This page tracks a search among 13 crystals of space group R-3 that contain oxygen. The goal is a minimum direct gap of 2.929 eV, give or take 0.100 eV. Candidates are calculated one by one with PBEsol in SIESTA. The geometries come from an earlier relaxation with r2SCAN. We list the mean atomic mass of each candidate, which is already known.

```
candidate    mean atomic mass (u)
ScSbO3                      42.94
Ba3WO6                      69.18
BiSbO3                      75.75
LuSbO3                      68.95
La2YAlO6                    48.97
TlSbO3                      74.83
Lu2YAlO6                    56.18
Ba2TaBiO6                   76.06
YSc2AlO6                    30.18
NaNbO3                      32.78
La4ZrSi2O12                 47.11
NaBiO3                      55.99
In6WO12                     56.04
```

For crystals of space group R-3 that contain oxygen, earlier results link mean atomic mass and minimum direct gap. As the mean atomic mass rises, the minimum direct gap usually falls. The choice follows that link. The first candidate is La2YAlO6. Its minimum direct gap comes out as 4.260 eV. Since the value is too high, we look for a higher mean atomic mass. LuSbO3 has 68.95 u. It gives 3.174 eV. A straight line through the last two results puts the target at a mean atomic mass of about 73.46 u. Of the remaining candidates, TlSbO3 comes nearest (74.83 u). It gives 1.071 eV. A straight line through the last two points hits the target near a mean atomic mass of 69.64 u. The best remaining match is Ba3WO6, at 69.18 u. Its result is 3.011 eV. This is the crystal the search was after. It took four runs to find it.